At which thickness of a film with (010) faces does the mean nearest-neighbour distance of ZrSi (Cmcm) attain 2.611 Å, within a tolerance of 0.002 Å? This question is addressed by PBEsol calculations in Quantum ESPRESSO 7.5. The available runs are restricted to settings of 4.9, 9.9, 14.8 and 19.8 Å.

We begin at 14.8 Å, which gives 2.623 Å. The result exceeds the target. As the direction of the dependence is not yet known, a further run at 19.8 Å is performed, yielding 2.611 Å. The target is thus met at 19.8 Å, where the value is 2.611 Å. In total, two runs were needed.